Target: minimum direct gap of MgZn4SeS4 (R3m) equal to 1.580 eV, within 0.020 eV. The strain along [0001] under uniaxial stress needed is found from PBE calculations in VASP. No settings other than 0, +1.5, +3 and +4.5 % can be run.

At 0 %, 1.705 eV is obtained. The first run was made at an end of the available range and gave a value that was too high, so only settings on one side remain. +3 % was run next and gave 1.465 eV. A straight line through the last two runs reaches the target at about +1.6 %. The nearest available setting, +1.5 %, gives 1.590 eV. The result lies within the tolerance of the target, so the search was ended after three runs.